## Which biaxial strain in the (001) plane gives Ba2ZrPbO6 (P4/mmm) the wanted mean nearest-neighbour distance

The question was at which biaxial strain in the (001) plane the mean nearest-neighbour distance of Ba2ZrPbO6 (P4/mmm) reached 2.2576 Å, within 0.0020 Å. We answered it with PBEsol calculations in the unnamed code. We could run the calculations at -1.2, 0, +1.2 and +2.4 % and at no other settings.

First we tried 0 %. That gave 2.2696 Å. Stretching a crystal usually moves its atoms apart. The value so far was too high, so this fixed the side to search. We ran −1.2 % and obtained 2.2574 Å. The target was 2.2576 Å, and this result fell within the tolerance. The search ended. An interpolation between the runs placed exactly 2.2576 Å at about −1.18 %.